## Among sheets that contain selenium: a crystal with a target electron affinity

Here, 8 sheets that contain selenium are candidates. One of them should have an electron affinity of 5.138 eV, within 0.060 eV. The candidates are calculated one by one with revTPSS, using VASP 6.6.1. The crystal structures were relaxed beforehand with PBE+D3(BJ). This is a different method. Values of band gap from earlier calculations are available for all candidates. They are shown here.

| candidate | form | band gap (eV) |
|---|---|---|
| HfSe2 | parallel, Se over Hf | 0.394 |
| GeSn2Se6 | single layer | 0.430 |
| Zr2Se3S | single layer | 0.475 |
| InSe | single layer | 1.801 |
| WSe2 | 2 layers | 1.278 |
| MoSe2 | single layer | 1.563 |
| WMoSe4 | 2 layers | 1.136 |
| Ga3In3Te2Se4 | single layer | 1.601 |

Among sheets that contain selenium, a larger band gap has mostly been found together with a smaller electron affinity. The choice of candidates is guided by this.

The search begins with WSe2. It gives 3.719 eV.

The value is too low. The next candidate, HfSe2, has a smaller band gap (0.394 eV). For it, 5.152 eV is obtained.

This is the crystal that was looked for, and the search ends.